For Fe (I4/mmm), what strain along [001] under uniaxial stress gives a volume per atom of 10.883 Å³ within 0.010 Å³? Calculations with PBE, done in the unnamed plane-wave code, will tell us. Runs were not possible at arbitrary settings. We could use -1.2, 0, +1.2 and +2.4 % and no others.

The first run, at -1.2 %, gives 10.706 Å³. The result so far is too low. Since stretching a crystal usually gives it more volume, the next setting should lie on the side that corrects this, so we ran 0 %, which gave 10.790 Å³. Drawing a straight line through the last two results, we expect the target near +1.3 %. We take the closest setting we can, +1.2 %, and get 10.877 Å³. The value is within the tolerance, which completes the search after three runs.